# Finding the biaxial strain in the (001) plane at which Bi2Sb2Te3Se3 (Cm) reaches a target strain normal to the plane

We now ask at which biaxial strain in the (001) plane the strain normal to the plane of Bi2Sb2Te3Se3 (Cm) reaches 1.33 %, to within 0.30 %, and we answer this with calculations using PBE+D3(BJ) in VASP 6.6.1. In answering this, we are restricted to the settings at which a run can be made, namely -3, -1.5, +1.5 and +3 %.

The first run, at +1.5 %, gives −1.32 %. To correct a value that is too low, we use the fact that a crystal that is stretched in a plane usually gets thinner across it. It points to −3 % as the next setting, for which we find 3.00 %.

A linear estimate from the last two runs places the target near −1.3 %. The nearest setting we can use is −1.5 %, and there the calculation gives 1.44 %. Since this is within the tolerance of the target, the search ends at this point.